The aim was to find, among 12 crystals that contain carbon, one whose transverse speed of sound is 3.5 km/s to within 0.1 km/s. I used SevenNet-l3i5 in SevenNet 0.13.0 and calculated one candidate at a time.

The table below gives the known mean atomic mass of every candidate.

```
candidate   structure  mean atomic mass (u)
Nb7WCN5          Amm2                    65
HfMo2C3         P-3m1                    68
Sr2Sc2As2C      P-6m2                    61
NbWC             P3m1                    96
TaSiC2         P6_3mc                    58
Eu2Sc2As2C      P-6m2                    79
Si9C            I-4m2                    26
Si11C            P3m1                    27
Si3SnC2          P321                    38
Ti5AlSiC3         R3m                    33
Ta3V3C2N           P3                    82
ZrC         rock salt                    52
```

For crystals that contain carbon, earlier results indicate that a higher mean atomic mass mostly goes with a smaller value of transverse speed of sound, and I chose the candidates with this in mind.

For the first candidate, Eu2Sc2As2C, the transverse speed of sound is 2.0 km/s.

Too low, so I looked for a lower mean atomic mass and took Si3SnC2 (38 u). The result is 3.5 km/s.

This is the crystal sought, with a value that matches 3.5 km/s within the tolerance.